## Volume per atom of Li2SiO3 (Cmc2_1) as a function of strain along [010] under uniaxial stress

Problem: at which strain along [010] under uniaxial stress does the volume per atom of Li2SiO3 (Cmc2_1) reach 10.121 Å³, within 0.008 Å³? Calculations with rigid-ion Morse in LAMMPS answer this. The calculations are restricted to the settings 0, +1.2, +2.4 and +3.6 %.

The first run, at +3.6 %, gives 10.180 Å³. The value so far is too high. Since stretching a crystal usually gives it more volume, the next run uses +2.4 %. It gives 10.123 Å³. The result lies within the tolerance, and the search stops here, after two runs.